Calculations with MACE-MPA-0, run in MACE 0.3.16, are used to find the biaxial strain in the (001) plane at which NbO2 (Pbca) has a density of 6.242 g/cm³ to within 0.010 g/cm³. The choice of setting is confined to -2, -1, 0, +1 and +2 %.

First run: 6.046 g/cm³ at +1 %. So far the value is too low. It is known that stretching a crystal usually lowers its density. Accordingly, 0 % is tried next and gives 6.112 g/cm³. A straight line through the last two runs reaches the target at about −2.0 %. The nearest available setting is −2 %, which gives 6.241 g/cm³. That meets the target of 6.242 g/cm³ within the tolerance, and the search stops after three runs.